I looked for a transverse speed of sound of 3.28 km/s, within 0.05 km/s, among 9 crystals of space group P-3m1 that contain cobalt. Each candidate was calculated in turn, using PET-OMat-S in UPET 0.3.1.

Below is what earlier calculations give for the volume per atom of each candidate.

| candidate | volume per atom (Å³) |
|---|---|
| Co2PtSi6 | 13.9 |
| Al5CoAg2 | 15.6 |
| CoAuSn2 | 19.9 |
| MnCo6 | 10.7 |
| AlFe2Co3 | 11.6 |
| AlCo2Ge2 | 13.7 |
| CoIr2Ru3 | 13.7 |
| MnFe3Co2 | 11.2 |
| FeCo2Si6 | 12.9 |

I chose by volume per atom. In earlier results for crystals of space group P-3m1 that contain cobalt, crystals with a larger volume per atom mostly have a lower transverse speed of sound. The first candidate was Al5CoAg2. Its transverse speed of sound came out at 2.25 km/s. Too low. Next was MnCo6, with a smaller volume per atom of 10.7 Å³. The result was 3.36 km/s. A straight line through the last two results puts the target at a volume per atom of about 11.1 Å³. Of those left, MnFe3Co2 comes nearest, at 11.2 Å³. It gave 3.29 km/s. This one fits, so I stopped here.